# Picking from crystals of space group Imma by mean nearest-neighbour distance

Candidates are 12 crystals of space group Imma. Want mean nearest-neighbour distance at 2.365 Å, within 0.040 Å. PBEsol in SIESTA, one at a time. Each candidate's mean atomic mass is already available. Here it is.

```
candidate,mean atomic mass (u)
TiVC2,31
YZnIn,90
MgZnSiO4,26
Si2Ge,43
YZnSn,91
LaZn2,90
YAlO3,33
BaIn2,122
Si2Sn,58
ZrHfSi2S2,65
AlInO3,38
LiCuPd,59
```

Among crystals of space group Imma, earlier results link a higher mean atomic mass to a larger mean nearest-neighbour distance in most cases. The choice follows this. Began with YAlO3, which gives 1.959 Å. This is below the target, so a crystal with a higher mean atomic mass is next: LiCuPd, with 59 u. It gives 2.586 Å. From the last two results, a straight line points to a mean atomic mass of about 50 u. Ran Si2Ge (43 u): 2.378 Å. The crystal we looked for is found. The search ends.